**Finding the strain along [11-20] under uniaxial stress that gives ScCuTe2 (P3m1) a target uniaxial stress**

At what strain along [11-20] under uniaxial stress does the uniaxial stress of ScCuTe2 (P3m1) come to -1.295 GPa, within 0.100 GPa? To find out, we ran PBE calculations in VASP at several settings. The calculations can only be carried out at -2, -1, +1 and +2 %, so the answer has to come from among these settings.

At -1 %, the first calculation yields -0.640 GPa.

Our current value is too high. Physics points the way here: more stretching needs more tensile stress. Following that, we moved to -2 % and obtained -1.289 GPa. With that, the result sits within the tolerance of the target, and the search closes after two runs.